**Screening crystals of space group P4/mmm that contain ruthenium by density of states near the Fermi level**

Which of 14 crystals of space group P4/mmm that contain ruthenium has a density of states near the Fermi level of 0.544 states/eV per atom, within 0.040 states/eV per atom? To find out, I calculated the density of states near the Fermi level of the candidates one at a time with PBE in FLEUR. For the structures themselves, I relied on an earlier relaxation with PBEsol. The mean atomic mass is already known for every candidate and is listed below:

```
candidate  mean atomic mass (u)
La2AlRuO6                    50
IrRu                        147
TaCo2Ru                     100
Al5RuW2                      75
Ta3Ru5W2                    142
HfRuN2                       77
NbRu                         97
Fe2PtRu                     102
RuMoN2                       56
TiRu2Mo                      86
Cu3Ru                        73
AlRu2Mo3                     86
NiPtRu2                     114
Al2CoRu                      53
```

In earlier results for crystals of space group P4/mmm that contain ruthenium, the mean atomic masses and densities of states near the Fermi level mostly rise together, a higher mean atomic mass going with a higher density of states near the Fermi level. I used this when choosing among the candidates.

The search began with NbRu, which gave 1.159 states/eV per atom.

To bring the value down, the next crystal needed a lower mean atomic mass. I took La2AlRuO6, with 50 u, and the result was 0.362 states/eV per atom.

From a linear estimate through the last two results, a mean atomic mass of about 61 u would be needed. The nearest candidate left was RuMoN2, at 56 u, giving 0.870 states/eV per atom.

On a straight line through the two latest results, the target corresponds to a mean atomic mass of about 52 u. Among the remaining crystals, Al2CoRu is closest at 53 u. It gave 0.551 states/eV per atom.

This crystal is therefore the one sought, found after four runs.